# Matching a set band gap for Ge2CO2 (I-4m2) by varying the biaxial strain in the (001) plane

At which biaxial strain in the (001) plane does the band gap of Ge2CO2 (I-4m2) come to 2.01 eV, within 0.01 eV? Calculations with r2SCAN, run in GPAW, are used to find out. Structural relaxation was carried out separately, with PBE+D3(BJ), before these values were calculated. Calculations are available only at -2.4, -1.6, -0.8 and 0 %.

Starting at 0 %, the result is 1.90 eV. With the first result too low at an end of the range, only one side of the settings was left to try. Setting -0.8 % came next and yielded 1.95 eV.

A straight line through the last two runs reaches the target at about -1.76 %. The nearest available setting is -1.6 %, which gives 2.00 eV. As this is within the tolerance around the target, the search ends.

All runs described above are listed below in the order in which they were carried out.

```
strain (%)  band gap (eV)
0                    1.90
-0.8                 1.95
-1.6                 2.00
```